The aim here is to find at which pressure the minimum direct gap of ZnAlGaSe4 (I-4) comes to 2.602 eV, within 0.007 eV. I answer this with r2SCAN calculations in the unnamed plane-wave code. Calculations can be carried out only at the following settings: 0, 0.5, 1 and 2 GPa.

I began at 0 GPa and obtained 2.545 eV. My first run, at an end of the range of settings, fell short of the target. With every remaining setting on one side of it, I continued with 1 GPa and obtained 2.617 eV.

I next ran at 0.5 GPa, between 0 GPa and 1 GPa, whose results bracket the target. This gave 2.583 eV. For the adjacent settings 0.5 GPa and 1 GPa, the results enclose 2.602 eV but remain outside the tolerance. I found the closest agreement for 1 GPa, with 2.617 eV. Linear interpolation between 0.5 GPa and 1 GPa suggests that the target corresponds to about 0.78 GPa.